Matching a set minimum optical phonon frequency within crystals of the WC type

The search covers 11 crystals of the WC type and seeks a minimum optical phonon frequency of 172.81 cm⁻¹, within 10.00 cm⁻¹, using PBEsol in GPAW 26.7.0 for one candidate after another.

Below, the table shows the mean atomic mass of each candidate, available beforehand.

```
candidate  mean atomic mass (u)
SrLa                     113.27
VAl                       38.96
TiCu                      55.71
MoC                       53.98
MoP                       63.46
TiAl                      37.42
LiPb                     107.07
ZnAl                      46.18
MgBi                     116.64
PbAs                     141.06
NiMo                      77.32
```

Among crystals of the WC type, a higher mean atomic mass mostly goes with a lower minimum optical phonon frequency, according to earlier results. The search uses this to choose candidates.

The first candidate is MgBi. Its minimum optical phonon frequency is 111.54 cm⁻¹.

The result falls short of the target. The search moves to a lower mean atomic mass and takes LiPb (107.07 u), which gives 176.50 cm⁻¹.

This crystal is the one the search looks for, so the search stops here.